Finding the share of Zn replaced by Mg that gives Zn3Cd3Se2S4 (P3m1) a chosen lattice parameter a

Let me now determine at which share of Zn replaced by Mg the lattice parameter a of Zn3Cd3Se2S4 (P3m1) equals 4.141 Å to within 0.006 Å. I calculate it with PBEsol, running VASP. For this question I work with the settings 0, 33.3, 66.7 and 100 % only, because those are the ones at which a run can be done.

My first calculation is at 66.7 %. It gives 4.098 Å. That is too low, and a single run does not tell me which way to go, so I try 100 % next. This gives 4.140 Å. This is near enough to 4.141 Å, and the search is finished.